Searching among crystals that contain scandium for a given elastic constant C12

Calculations with MACE-MPA-0 in MACE 0.3.16 are used to find which of 9 crystals that contain scandium has an elastic constant C12 of 127.06 GPa, within 4.00 GPa. They are made for one candidate at a time.

The table below lists the formation energy of each candidate, as known from earlier calculations.

<table>
<tr><th>candidate</th><th>formation energy (eV/atom)</th></tr>
<tr><td>ScCdSbS (R3m)</td><td>-0.578</td></tr>
<tr><td>ScFeBC (P4mm)</td><td>-0.283</td></tr>
<tr><td>Sc3AlN4 (R-3m)</td><td>-1.742</td></tr>
<tr><td>Sc2InP3 (P-6m2)</td><td>-0.847</td></tr>
<tr><td>YSc2In2N5 (R-3m)</td><td>-0.986</td></tr>
<tr><td>YScIn2O6 (P-3m1)</td><td>-2.621</td></tr>
<tr><td>ScGe4Sn3 (Pm-3m)</td><td>0.039</td></tr>
<tr><td>YSc2InN4 (I4/mmm)</td><td>-1.282</td></tr>
<tr><td>Y3ScO (Pm-3m)</td><td>-1.186</td></tr>
</table>

For crystals that contain scandium, previous results indicate that the formation energy and the elastic constant C12 tend to move in opposite directions, those with a higher formation energy mostly having a lower elastic constant C12. We use this to pick candidates. We begin with ScCdSbS and obtain 26.51 GPa. The value falls short, so we pick YScIn2O6, whose formation energy is lower at -2.621 eV/atom. It yields 140.04 GPa. Since the value is too high, the next candidate is Sc3AlN4, with a higher formation energy of -1.742 eV/atom. Its result is 123.55 GPa. With this, the crystal that matches the target of 127.06 GPa has been found.